For Si3GeC2 (Cmc2_1), the pressure is varied until the lattice parameter c equals 4.932 Å within 0.006 Å. Each run uses PBEsol in VASP 6.6.1. Only the settings 0, 4, 8 and 16 GPa are accessible to the calculations.

Starting point: 0 GPa, with a result of 5.060 Å. So far the result is too high. It is known that pressure usually shortens the lattice parameters. The next setting is therefore 8 GPa, and it yields 4.996 Å. By a linear estimate through the last two points, the target lies at about 16.0 GPa. The next run uses 16 GPa and yields 4.934 Å. This is within the tolerance of the target, and the search stops after three runs.

The table below lists all runs described above in the order in which they were carried out.

```
pressure (GPa)	c (Å)
0	5.060
8	4.996
16	4.934
```